At which pressure does the mean nearest-neighbour distance of ScGe3BiTe6 (R3m) come to 2.864 Å, within 0.003 Å? Calculations with rev-vdW-DF2 in VASP 6.6.1 answer this. Runs are possible at 0, 2, 4 and 6 GPa and at no other setting.

At 0 GPa, the first calculation gives 2.887 Å.

With the result too high, the choice of the next setting follows from the fact that pressure usually brings the atoms closer together. Running 2 GPa gives 2.866 Å.

That is within the accepted range of the target, so the search finishes here.